For HfSnSe4 (C2/m), we want the biaxial strain in the (100) plane at which its mean nearest-neighbour distance equals 2.6878 Å within 0.0010 Å. Runs with PET-OMat-S+D3(BJ) in UPET settle this. Only the settings 0, +1.2, +2.4 and +3.6 % were available for the calculations.

The search begins at 0 %, with a result of 2.6801 Å. The value so far is too low. Since stretching a crystal usually moves its atoms apart, the next setting should lie on the side that corrects this, so we try +1.2 %, which gives 2.6882 Å.

The result is within the tolerance, so the search is complete after two runs in total. From interpolation between the runs, exactly 2.6878 Å corresponds to roughly +1.14 %.